The task is to find the share of Se replaced by Te at which the volume per atom of In2Cu2Se3S (C2) reaches 25.3 Å³, within 0.3 Å³. This is answered by calculations with PBE in GPAW. The settings for which runs can be made are limited to 0, 33.3, 66.7 and 100 %. Values between or beyond these cannot be calculated.

A first run is made at 0 %. It gives 24.5 Å³. The first run, at the extreme setting, gave a value that was too low, which leaves only one direction open. The run at 33.3 % comes next and yields 25.8 Å³. Since 0 % and 33.3 % are adjacent settings whose results enclose the target of 25.3 Å³, and neither lies within the tolerance, no suitable setting exists. The best available is 33.3 %, giving 25.8 Å³. A linear estimate between the two results puts the target at about 20 %.